### Locating a target longitudinal speed of sound within crystals of space group Cmmm

From a set of 15 crystals of space group Cmmm, a crystal with a longitudinal speed of sound of 7.006 km/s, within 0.200 km/s, is to be found by successive PBEsol calculations with VASP 6.6.1. For each candidate, the volume per atom obtained in earlier calculations is summarised in the table below.

```
candidate   volume per atom (Å³)
SrCaCu4Si4                16.346
NbWMo2                    15.898
Mg3ZnS2O2                 13.718
Na2YTe2F                  27.842
IrRuO4                    10.447
NbMoSi4                   13.860
TiSi3O8                    8.483
Al4Ni3Pt                  12.397
Mg5ZnSe6                  19.924
IrWO4                     10.992
ZnCdF4                    13.450
HfTi2CrN4                  9.560
Sc2AlInN4                 10.858
SiGe2PbO8                 10.065
TaNb                      17.730
```

Earlier results for crystals of space group Cmmm show that a larger volume per atom mostly goes with a lower longitudinal speed of sound, and this trend is used to guide the choice of candidates. IrWO4 is calculated first and gives 6.130 km/s. The value falls short of the target, so a candidate with a smaller volume per atom is chosen. For TiSi3O8 (8.483 Å³), 10.890 km/s is obtained. A straight line through the last two results places the target at a volume per atom of about 10.530 Å³. Of the remaining candidates, IrRuO4 (10.447 Å³) lies closest and gives 6.740 km/s. The target is estimated at a volume per atom of about 10.321 Å³ by a straight line through the last two points, and SiGe2PbO8, with 10.065 Å³, is the closest remaining choice. It gives 7.104 km/s. This crystal is therefore the one sought, and the search was ended after four runs.